**Crystals of space group Cm screened for a target minimum direct gap**

Calculations with rev-vdW-DF2 in VASP are used to identify which of 12 crystals of space group Cm has a minimum direct gap of 0.329 eV, to within 0.050 eV. They are done one candidate at a time.

Values of the volume per atom from earlier calculations are available for all candidates and are listed below.

| candidate | volume per atom (Å³) |
|---|---|
| Si3C5 | 11.58 |
| Mo4TeSe7 | 21.13 |
| Al4Se3S | 24.24 |
| In5BiS9 | 23.29 |
| W2Te3S | 24.21 |
| WMo2Se6 | 20.53 |
| SnPbO2 | 18.61 |
| Ge2Sb4Te7Se | 30.48 |
| HfSeS | 23.48 |
| In6Se5S | 29.35 |
| In4Se3S | 29.03 |
| Ti2Sn3Se5S5 | 23.21 |

The choice is guided by earlier results for crystals of space group Cm, which show that those with a larger volume per atom mostly have a smaller minimum direct gap.

Starting with WMo2Se6, the minimum direct gap is found to be 1.420 eV. Since the value lies above the target, Ge2Sb4Te7Se follows, with its larger volume per atom of 30.48 Å³. It yields 0.268 eV. From the last two results, a linear estimate places the target near a volume per atom of 29.95 Å³. In6Se5S, with 29.35 Å³, is the nearest candidate left and gives 0.213 eV. Against expectation, the result for In6Se5S is further from the target than before. Other factors besides the volume per atom must play a role. We continue. Since the value lies below the target, In4Se3S follows, with its smaller volume per atom of 29.03 Å³. It yields 0.300 eV. With this value the target of 0.329 eV is met within the tolerance, and this crystal is taken as the one sought.